Screening crystals that contain silver for a wanted formation energy

This search covers 10 crystals that contain silver and looks for a formation energy of 0.325 eV/atom within 0.020 eV/atom, using PBEsol as implemented in ABINIT for one candidate after another.

Earlier calculations give the mean nearest-neighbour distance for each candidate, as listed below.

```
candidate	structure	mean nearest-neighbour distance (Å)
Ag5Br4F	I4/mmm	2.5601
NaTa2AgO6	Amm2	2.1265
TiAg4Se4	I-42m	2.5184
Al2CuAg	Heusler	2.6655
Ag2S	antifluorite	2.6393
TiAg4Se2S2	Fmm2	2.4326
LiMgAgSn	F-43m	2.8794
KAg2PS4	I-42m	2.3151
Ag2Pb	antifluorite	2.8490
Ag2Te	I4/mmm	2.8601
```

A useful guide for crystals that contain silver: in earlier results, a larger mean nearest-neighbour distance mostly came with a higher formation energy. We choose candidates with this in mind.

We start with Ag5Br4F, which gives −0.435 eV/atom. To bring the value up we choose a larger mean nearest-neighbour distance: Ag2Pb has 2.8490 Å and gives 0.334 eV/atom. The result lies within the tolerance, so this crystal is the one we wanted.